Goal: find among 12 films that contain boron one with a maximum atomic spin moment of 2.99 μB within 0.07 μB. Candidates are calculated one after another using r2SCAN in VASP. Relaxation of the structures preceded these runs and used PBEsol. Table of densities of states near the Fermi level, one per candidate, from earlier calculations:

| candidate | crystal structure | film | DOS within 0.2 eV of the Fermi level (states/eV per atom) |
|---|---|---|---|
| Fe4B3(001) | C2/c | 11.1 Å | 0.487 |
| Fe2MoB4(001) | Immm | 12.5 Å | 0.358 |
| MnB(001) | Pnma | 4.1 Å | 0.583 |
| CrB2(11-20) | – | 7 Å, Cr at the surface | 0.455 |
| Fe3NiB4(001) | – | 8 Å, Ni at the surface | 0.390 |
| AlFe2B2(100) | Cmmm | 8.7 Å | 0.486 |
| FeNiB(110) | Fmmm | 7.1 Å | 0.648 |
| FeNiB2(010) | Pmc2_1 | 7.8 Å | 0.313 |
| Cr3W2B10(11-20) | – | 7 Å, W at the surface | 0.363 |
| FeB4(001) | Pnnm | 9.0 Å | 0.168 |
| FeB(110) | I4_1/amd | 6.2 Å | 0.502 |
| Mn2B(100) | I4/mcm | 10.0 Å | 0.771 |

Earlier results for films that contain boron show a trend. Those with a higher density of states near the Fermi level mostly have a larger maximum atomic spin moment. This guides the choice of the next candidate.

Mn2B(100) is calculated first. It gives 3.45 μB. The result is above the target. FeNiB(110) has a lower density of states near the Fermi level (0.648 states/eV per atom) and is tried next. It gives 3.02 μB. This crystal fits. The search is complete after two runs.